A target formation energy among crystals that contain magnesium

Calculations with MACE-MPA-0 in MACE 0.3.16 are run on 12 crystals that contain magnesium in turn. The aim is a formation energy of −3.086 eV/atom. The tolerance is 0.100 eV/atom. The table below gives the known volume per atom of each candidate. The values are taken from earlier calculations.

\begin{tabular}{lrr}
\hline
candidate & structure & volume per atom (Å³) \\
\hline
MgCu3O4 & P3m1 & 11.78 \\
MgGeO3 & I4/mcm & 9.85 \\
MgHfAl2O6 & R32 & 9.63 \\
MgZn3Hg2Se6 & P1 & 26.48 \\
MgZrO3 & Pnma & 11.86 \\
KMgSb & P6\_3mc & 40.87 \\
MgGeAsP & P-4 & 23.90 \\
MgGeSeC & R3m & 20.26 \\
Li2Mg3Au & P-3m1 & 18.18 \\
SrMg2Bi2 & P-3m1 & 32.59 \\
MgCdSe2 & R3m & 28.66 \\
MgZn2Cd2Te5 & R3m & 33.53 \\
\hline
\end{tabular}

The choice of candidates is guided by earlier results for crystals that contain magnesium. In these, the formation energy is mostly higher when the volume per atom is larger. MgGeAsP is calculated first. It gives −0.287 eV/atom. The value exceeds the target. A crystal with a smaller volume per atom is chosen next: MgHfAl2O6, at 9.63 Å³. It gives −3.113 eV/atom. This is the crystal the search was looking for. It was found after two runs.